# Tuning the strain normal to the plane of ZnCd3S4 (Pm) through the biaxial strain in the (001) plane

The aim of this part of the work was to locate the biaxial strain in the (001) plane for which the strain normal to the plane of ZnCd3S4 (Pm) equals 0.44 % within a tolerance of 0.09 %. The calculations were carried out with PBEsol in VASP 6.6.1. Since runs are possible only at -1, -0.5, +0.5 and +1 %, the answer is restricted to these values.

At +1 %, the initial run gives -0.85 %. It is known that a crystal that is stretched in a plane usually gets thinner across it. As the current result was too low, this pointed to -0.5 % as the next setting, and the run there gave 0.42 %. This value lies within the tolerance, so the search was complete after two runs.